**On the choice of biaxial strain in the (0001) plane for a specified maximum zone-centre phonon frequency without LO shift in Al2S3 (R-3c)**

The target is a maximum zone-centre phonon frequency without LO shift of 392.6 cm⁻¹ for Al2S3 (R-3c), with a tolerance of 0.8 cm⁻¹. The biaxial strain in the (0001) plane is varied between runs, each calculated with SevenNet-l3i5 in SevenNet. At settings other than 0, +1, +2 and +3 %, no runs could be done.

The first run, at 0 %, gives 407.5 cm⁻¹. At the outermost setting the first result exceeds the target. The remaining candidates all lie on one side of it, so +1 % follows, with the result 402.2 cm⁻¹. A straight line through the last two runs reaches the target at about +2.8 %. The nearest available setting is +3 %, which gives 392.3 cm⁻¹. The result therefore agrees with the target of 392.6 cm⁻¹ within the tolerance, and no further run is needed.